Among 9 films with (100) faces, one with a work function of 4.153 eV (tolerance 0.020 eV) is sought. The work function is calculated candidate by candidate using PBEsol in GPAW 26.7.0.

The candidates and their mean nearest-neighbour distance, taken from earlier calculations, are shown below.

| candidate | crystal structure | film | mean nearest-neighbour distance (Å) |
|---|---|---|---|
| WAs2(100) | C2/m | 11.9 Å | 2.5521 |
| CoNiCu(100) | Imm2 | 4.9 Å | 2.3642 |
| CoW2B2(100) | Immm | 7.9 Å | 2.0544 |
| Hf4ZnAu(100) | C2/m | 5.7 Å | 2.8199 |
| Al2CuPt(100) | P2_1 | 14.2 Å | 2.4896 |
| NbWSi4(100) | Cmmm | 6.9 Å | 2.5683 |
| HfNiSiGe(100) | Pmn2_1 | 3.9 Å | 2.4149 |
| TaMoSi2Ge2(100) | C2/m | 8.1 Å | 2.5843 |
| AlFeF5(100) | Immm | 5.4 Å | 1.8176 |

The choice is guided by earlier results for films with (100) faces: in these, the work function is mostly smaller where the mean nearest-neighbour distance is larger. Starting with CoNiCu(100), the result is 4.568 eV. The value is above the target. The next candidate has a larger mean nearest-neighbour distance: Hf4ZnAu(100), at 2.8199 Å, which gives 4.022 eV. Since this lies below the target, the next candidate is TaMoSi2Ge2(100), with a smaller mean nearest-neighbour distance of 2.5843 Å. It gives 4.239 eV. Search closed after three runs. On the evidence gathered, the wanted mean nearest-neighbour distance should lie between 2.5843 Å and 2.8199 Å. None of the candidates not yet calculated falls in that window. Of those calculated, TaMoSi2Ge2(100) came nearest, at 4.239 eV.